Among 10 crystals that contain gallium, which has a mean nearest-neighbour distance of 2.408 Å, within 0.030 Å? We calculate the mean nearest-neighbour distance for one candidate after another with MACE-MPA-0 in MACE.

For all candidates, the mean atomic mass is available beforehand:

\begin{tabular}{lrr}
\hline
candidate & structure & mean atomic mass (u) \\
\hline
NbVGa6 & C2/m & 70.3 \\
Ga2In3As5 & R3m & 85.9 \\
Ga2Cd3O6 & R3m & 52.1 \\
AlGa2As2N & P3m1 & 55.0 \\
GaBi2SbTe6 & Cm & 137.5 \\
GaAgSeO & R3m & 68.1 \\
Ga3InAs2P2 & Cm & 67.0 \\
Al2Ga2Sb3As & R3m & 79.2 \\
Mg3GaInO6 & R3m & 32.1 \\
CrGaF5 & Immm & 31.0 \\
\hline
\end{tabular}

In earlier results for crystals that contain gallium, crystals with a higher mean atomic mass mostly have a larger mean nearest-neighbour distance. This rule, which applies to crystals that contain gallium, directs the search.

1. The first candidate is Ga2Cd3O6. Its mean nearest-neighbour distance comes out as 2.095 Å.
2. The result falls short of the target. We therefore choose Al2Ga2Sb3As, whose mean atomic mass is higher (79.2 u), and obtain 2.606 Å.
3. A linear estimate based on the last two runs points to a mean atomic mass of about 68.7 u. GaAgSeO, at 68.1 u, is the nearest remaining choice and gives 2.389 Å.

This crystal is the one sought, and the search ends.